**Tuning the minimum direct gap of GeO2 (rutile) by thickness of a film with (100) faces**

At which thickness of a film with (100) faces does the minimum direct gap of GeO2 (rutile) reach 1.82 eV, within 0.03 eV? PBE+D3(BJ) calculations in SIESTA answer this. Structures were relaxed beforehand with PBEsol. You can run the calculation at 6.6, 8.9, 11.1 and 13.3 Å, but at no other setting.

We start at 6.6 Å and obtain 2.32 eV. Since the first run, at an extreme setting, came out too high, the search can only move in one direction. 11.1 Å is next and yields 1.92 eV. The target is still not reached after a step in the right direction, so the next run is at 13.3 Å: 1.81 eV. That meets the target 1.82 eV within the tolerance. Search complete after three runs.